Here's the question. At what pressure does the lattice parameter c of GaIn2Te2Se (Immm) reach 12.5057 Å, within 0.0090 Å? We answer it with r2SCAN calculations in VASP. The choices are 0, 1, 2 and 3 GPa. Those are the only settings we can run.

We start at 0 GPa. That gives 12.6300 Å. Our value is too high. Because pressure usually shortens the lattice parameters, the next step is 1 GPa. It gives 12.5626 Å. A linear estimate from the last two runs says about 1.8 GPa. Closest available is 2 GPa. It gives 12.5016 Å. That is within the tolerance. We stop here.